We seek the share of Y replaced by Lu at which Y2O3 (P-3m1) has a volume per atom of 13.0 Å³, to within 0.1 Å³, and we use MACE-MPA-0 in MACE 0.3.16 to find it. We can run the calculation only at 0, 25, 50, 75 and 100 %.

We begin at 25 % and obtain 13.6 Å³. The result lies above the target. Since a single run does not show the direction, we try 75 % next and obtain 13.0 Å³. Here the result reaches the target of 13.0 Å³ within the tolerance, and the search ends.